The task: find the biaxial strain in the (0001) plane at which GaN (wurtzite) has a band gap of 1.855 eV, within 0.007 eV. We calculate with PBE in FLEUR. The calculations start from crystal structures that PBEsol has already relaxed. Runs are available at -1, -0.5, 0, +0.5 and +1 % and at no other setting, so the answer must be one of these.

Our first setting is 0 %. It gives 1.957 eV.

The result is above the target. To find the direction, we run at +1 % as well, and obtain 1.859 eV. With this value inside the tolerance, the search is complete after two runs.